Tuning the birefringence of SiGeO4 (I-4) through the biaxial strain in the (001) plane

We searched for the biaxial strain in the (001) plane that gave SiGeO4 (I-4) a birefringence of 0.003, within 0.001. The calculations used PBE in VASP. Runs were possible only at 0, +0.75, +1.5 and +2.25 %.

At 0 %, the first run gave 0.013.

The first run had used the setting at one end of the range. Its result was too high. Only settings on one side were left. The next was +1.5 %. It gave 0.003.

The result was close enough to the target of 0.003. The search ended after two runs.